At which pressure does the density of Ba3Ti2PbO9 (Amm2) reach 7.23 g/cm³, within 0.06 g/cm³? Calculations with CHGNet 0.3.0 in the chgnet package answer this. Only the values 0, 4, 8 and 16 GPa can be sampled in the calculations.

The search begins at 0 GPa, which gives 6.63 g/cm³. The value is too low at this point. We moved to 8 GPa, since pressure raises the density. The new value is 7.04 g/cm³. The step went the right way. Going further, to 16 GPa, gives 7.34 g/cm³. The results for 8 GPa and 16 GPa lie on either side of the target of 7.23 g/cm³. These settings are neighbours. Neither is within the tolerance, so no setting fits. The nearest result is 7.34 g/cm³, from 16 GPa. Between the two, a straight line reaches the target at about 13.1 GPa.